### Setting the mean nearest-neighbour distance of ZrHf2TiSe6S2 (Cm) by biaxial strain in the (100) plane

This search uses rev-vdW-DF2 in VASP 6.6.1 to find out at which biaxial strain in the (100) plane the mean nearest-neighbour distance of ZrHf2TiSe6S2 (Cm) comes to 2.5912 Å, within 0.0010 Å. Runs can be done only at -1.5, -0.75, 0, +0.75 and +1.5 %, and at no other settings.

At −0.75 %, the first result is 2.5855 Å. The current value is too low. It is known that stretching a crystal usually moves its atoms apart, so 0 % is the sensible next setting. It gives 2.5911 Å. That is within tolerance of the target, so the search stops here after two runs.